A numerical search through crystals of space group R3 for a wanted band gap

The question is which of 11 crystals of space group R3 has a band gap of 2.072 eV, within 0.100 eV. I calculate the band gap for one candidate at a time with LDA in SIESTA. The geometries had been relaxed with PBEsol before I ran these calculations.

I use the known mean atomic mass of each candidate, given in this table:

```
candidate  mean atomic mass (u)
ScIn3O6                      49
SiGeSn2O6                    43
AlIn3O6                      47
ScAl3O6                      22
Mg2TiGeO6                    27
ScGa3O6                      35
Ga3InO6                      42
Nb3MoO6                      47
Ni4Si3Ge                     49
AlGa5N6                      38
Zr3Si3N8                     34
```

Among crystals of space group R3, a higher mean atomic mass has mostly gone with a smaller band gap in earlier results. I let this guide my choice.

My first calculation is for Mg2TiGeO6. It gives 3.181 eV. Since the result exceeds the target, I choose Zr3Si3N8, with a higher mean atomic mass of 34 u. It yields 2.347 eV. I estimate with a straight line through the last two results that the target lies at a mean atomic mass of about 36 u. The nearest remaining candidate, ScGa3O6 (35 u), gives 3.242 eV. The result for ScGa3O6 went against the expected direction, so the mean atomic mass is not all that matters. I carry on with the search. Since the result exceeds the target, I choose Ga3InO6, with a higher mean atomic mass of 42 u. It yields 2.053 eV. This is the crystal sought. The search is complete.